# The band gap of crystals of three elements and a search for a set value

The task is to find which of 13 crystals of three elements has a band gap of 3.982 eV, to within 0.200 eV. We work through the candidates one by one. The calculations use PBE in CP2K. The crystal structures were relaxed with PBEsol before these calculations. For each candidate, the mean atomic mass is known in advance. The values are listed here.

```
candidate,structure,mean atomic mass (u)
TaGaC2,P6_3mc,68.67
NiWO4,P2/c,51.09
ZrTa3Si4,Pmm2,93.30
Ga3Sb2As,P3m1,87.94
TaNb3N4,R-3m,64.46
TiGeO4,P2_1,30.75
Mn2AlAu,Pmmm,83.46
GaAlN2,Cm,31.18
BaClF,P4/nmm,63.93
In2Au3Sb,C2/m,157.05
GeSn3O8,Cm,46.40
Co2PtRh,P2/m,103.96
MgZrO3,Pnma,32.71
```

Among crystals of three elements, a higher mean atomic mass mostly goes with a smaller band gap. This is known from earlier results. It guided my choice.

Our first candidate is TaNb3N4, with a calculated band gap of 0.000 eV. The result is below the target. The next candidate should have a lower mean atomic mass. We choose TiGeO4, at 30.75 u. It gives 3.939 eV. This result is within the tolerance, so the search is over. This is the crystal we wanted.